We search 11 crystals that contain tellurium for one with a density of 7.98 g/cm³ (to within 0.10 g/cm³), calculating candidates one by one with LDA in SIESTA.

We list the known mean atomic mass for each candidate here.

| candidate | mean atomic mass (u) |
|---|---|
| AlAgTe2 (I-42d) | 98 |
| PtTe (R-3m) | 161 |
| ZnBi2Te4 (R-3m) | 142 |
| AlCu2AgTe4 (I-42m) | 97 |
| TaMo3Te3Se5 (Pm) | 104 |
| GaTe (P-6m2) | 99 |
| GeSnTeSe (Pm) | 99 |
| Mg3TeSeS (P3m1) | 52 |
| Ga3InTe4 (P3m1) | 104 |
| Zn4Te2SeS (Amm2) | 78 |
| PtMoTe4 (P-6m2) | 134 |

We are guided by a trend from earlier results for crystals that contain tellurium: a higher mean atomic mass mostly comes with a higher density. The first candidate is Mg3TeSeS, with a density of 3.21 g/cm³. The result is below the target. Next is TaMo3Te3Se5, with a higher mean atomic mass of 104 u, giving 7.94 g/cm³. The search ends here, since this crystal is the one that matches 7.98 g/cm³.